At what share of C replaced by B does Ta3NbC2 (P2/m) attain a density of states near the Fermi level of 0.280 states/eV per atom, to within 0.004 states/eV per atom? Calculations with r2SCAN in VASP 6.6.1 are used to answer this. Calculations are available only at the following settings: 0, 6.25, 12.5 and 25 %.

At 0 %, the initial calculation yields 0.271 states/eV per atom. The initial calculation was made at an extreme setting and produced a value below the target. This leaves only settings on one side, and the search proceeds to 12.5 %, for which the result is 0.299 states/eV per atom. A linear estimate from the two latest runs gives approximately 4.0 %. The nearest available setting is 6.25 %, where the result is 0.280 states/eV per atom. The result lies within the tolerance, so the search is concluded.